Search among crystals that contain bismuth for a crystal with a given formation energy

To find a formation energy of −1.4815 eV/atom within 0.1000 eV/atom among 13 crystals that contain bismuth, candidates are calculated one at a time with MACE-MPA-0 in MACE 0.3.16.

From earlier calculations, the candidates have the following volumes per atom.

| candidate | structure | volume per atom (Å³) |
|---|---|---|
| KBiTe2 | R-3m | 37.84 |
| LaScAlBiO6 | P4/n | 12.25 |
| K6BiSbO8 | P2 | 17.77 |
| LiSn2BiO6 | P4/mmm | 13.40 |
| LuSc2BiO6 | R32 | 12.98 |
| AlNiPdBi | Pmn2_1 | 17.44 |
| AuBi4 | P4/nbm | 29.97 |
| Ba2TaBiO6 | C2/m | 16.32 |
| Zn3BiP | Pmm2 | 22.70 |
| TaBiO4 | I4_1/amd | 16.09 |
| Li8Ag4Bi3Sb | P-43m | 19.42 |
| KLaSnBiO6 | F-43m | 15.06 |
| GeBiSbTe4 | I-4m2 | 32.88 |

For crystals that contain bismuth, earlier results indicate that the formation energy is mostly higher where the volume per atom is larger. This guides the choice.

1. We start with KBiTe2, whose formation energy comes out as −0.6544 eV/atom.
2. Since the result is too high, we turn to a smaller volume per atom and take GeBiSbTe4 (32.88 Å³). It gives −0.0762 eV/atom.
3. Against the rule of thumb, GeBiSbTe4 moved the result away from the target. The volume per atom is evidently not the only factor, and the search goes on. Since the result is too high, we turn to a smaller volume per atom and take Zn3BiP (22.70 Å³). It gives 0.0365 eV/atom.
4. The result for Zn3BiP moved away from the target, against the rule of thumb, so the volume per atom is not all that counts. The search continues. Being too high, the result calls for a smaller volume per atom. LuSc2BiO6, with 12.98 Å³, gives −3.0099 eV/atom.
5. A straight line through the last two results puts the target at a volume per atom of about 17.86 Å³. Of those left, K6BiSbO8 (17.77 Å³) comes nearest and gives −1.5575 eV/atom.

The search therefore ends here, with this crystal as the one sought.